Question: at which biaxial strain in the (0001) plane does the mean nearest-neighbour distance of NbVCN (R3m) reach 2.087 Å, within 0.001 Å? Calculations with r2SCAN in VASP 6.6.1 are used to answer it. Only the following settings can be checked: -2.4, -1.6, -0.8 and 0 %.

A first calculation at 0 % returns 2.113 Å. The value so far is too high. Since stretching a crystal usually moves its atoms apart, the next run moves to -1.6 %, which gives 2.096 Å. Drawing a straight line through the last two results puts the target near -2.45 %. At -2.4 %, the nearest setting available, the result is 2.087 Å. Since this is within tolerance, the search ends after three runs.